We wanted to find the pressure at which the density of Li2CN2 (I4/mmm) came to 1.67 g/cm³, within 0.01 g/cm³, and answered this with PW91 calculations in VASP 6.6.1. The available settings were 0, 3, 6 and 9 GPa, and no calculations were made between or beyond them.

At 0 GPa, the first calculation gave 1.50 g/cm³. Given a value that was too low, and given that pressure raises the density, the search moved to 6 GPa. The calculation returned 1.67 g/cm³. This was within the tolerance of the target, and the search ended after two runs.